We look for the pressure that brings the density of Y4Sb2Te3 (P-43m) to 5.362 g/cm³, with a tolerance of 0.050 g/cm³, using r2SCAN calculations in the unnamed code. Calculations can only be run at the following settings: 0, 2, 4 and 8 GPa.

Starting at 0 GPa, we obtain 4.405 g/cm³. At this stage the value is too low. We know that pressure raises the density, so we move to 2 GPa and obtain 4.737 g/cm³. A straight line through the last two runs reaches the target at about 5.8 GPa. The nearest available setting is 4 GPa, which gives 4.969 g/cm³. A linear estimate from the last two runs puts the target at about 7.4 GPa. The nearest setting we can use is 8 GPa, giving 5.348 g/cm³. As this falls within the tolerance, we stop the search, having made four runs in total.